The question is which of 13 crystals of space group Amm2 reaches a maximum zone-centre phonon frequency without LO shift of 804.3 cm⁻¹, with a tolerance of 20.0 cm⁻¹. SevenNet-0 calculations in SevenNet test one candidate at a time.

Earlier calculations supply the mean nearest-neighbour distance for all candidates, which are listed here.

| candidate | mean nearest-neighbour distance (Å) |
|---|---|
| RbNaTa2O6 | 2.1172 |
| MgCoAu | 2.5596 |
| Ta2NbP3 | 2.5430 |
| Zr3TiSe8 | 2.5891 |
| Zr2TiPb3O9 | 2.0782 |
| Li2NbVO6 | 1.8484 |
| MgCd3Se2S2 | 2.5631 |
| Si3Ge4Pb | 2.4767 |
| K2TiTeO6 | 2.0549 |
| Zr2VRu3Si3 | 2.5330 |
| Sr2ZrHfO6 | 2.1856 |
| KYCu2O4 | 2.0086 |
| La2SiGe | 2.8934 |

Earlier results for crystals of space group Amm2 link mean nearest-neighbour distance and maximum zone-centre phonon frequency without LO shift: where the mean nearest-neighbour distance is larger, the maximum zone-centre phonon frequency without LO shift is mostly lower. This rule guides the search.

The first candidate is Sr2ZrHfO6, and its maximum zone-centre phonon frequency without LO shift comes out as 764.4 cm⁻¹. That is too low, so a crystal with a smaller mean nearest-neighbour distance comes next: RbNaTa2O6, with 2.1172 Å. It gives 817.3 cm⁻¹. It is therefore the crystal that was sought, and no further candidates need checking.